This search seeks the share of As replaced by P for which Al5GaAs6 (C2/m) has a density of 3.53 g/cm³, with a tolerance of 0.07 g/cm³. Each run is a PET-OMat-S calculation performed in UPET. Within this study, a crystal can be evaluated at 0, 16.7, 66.7, 83.3 and 100 % only.

Starting at 100 %, one obtains 3.31 g/cm³. The first run used the extreme setting, and the value it gave is too low. Only settings on one side of the range remain, so 66.7 % is tried next. It gives 3.84 g/cm³. A linear estimate from the last two runs places the target near 86 %. The closest setting available is 83.3 %, which yields 3.56 g/cm³. This is within the tolerance around the target, and no further runs are needed. The search required three runs in total.